The question here is at which biaxial strain in the (001) plane the volume per atom of CdS (zinc blende) reaches 26.30 Å³, within 0.02 Å³. It is answered with PBE calculations in the unnamed plane-wave code. Calculations for this entry are available only at 0, +1, +2 and +3 %.

The first run, at 0 %, gives 26.02 Å³. The value so far is too low, and since stretching a crystal usually gives it more volume, the next setting to try is +1 %, which gives 26.17 Å³. A straight line through the last two runs reaches the target at about +1.9 %. The nearest available setting is +2 %, which gives 26.29 Å³. The result lies within the allowed deviation from the target, so the search ends after three runs.